Below, 11 crystals of space group P4mm that contain silver are examined one at a time until one has a maximum zone-centre phonon frequency without LO shift within 5 cm⁻¹ of 222 cm⁻¹. Each maximum zone-centre phonon frequency without LO shift is calculated with MACE-MPA-0 in MACE. The table below gives the mean atomic mass of every candidate, which is known beforehand.

| candidate | mean atomic mass (u) |
|---|---|
| TiCuAgRu | 80.1 |
| Co2CuAg | 72.3 |
| Ti2CuAg | 66.8 |
| TiAlNiAg | 60.4 |
| TiAlCuAg | 61.6 |
| GaAgTeSe | 96.0 |
| Ni3Ag3Sb2 | 92.9 |
| Al9NiAgIr | 50.1 |
| Al2CoAg | 55.2 |
| TaAl3Ag2 | 79.6 |
| NiCu2Ag | 73.4 |

Earlier results for crystals of space group P4mm that contain silver show that those with a higher mean atomic mass mostly have a lower maximum zone-centre phonon frequency without LO shift. This guides the choice of the next candidate. First we calculate TiCuAgRu, which gives 198 cm⁻¹. Since the value falls short of the target, NiCu2Ag was taken next because of its lower mean atomic mass of 73.4 u. The result is 227 cm⁻¹. That matches the target of 222 cm⁻¹, so this crystal is the one sought.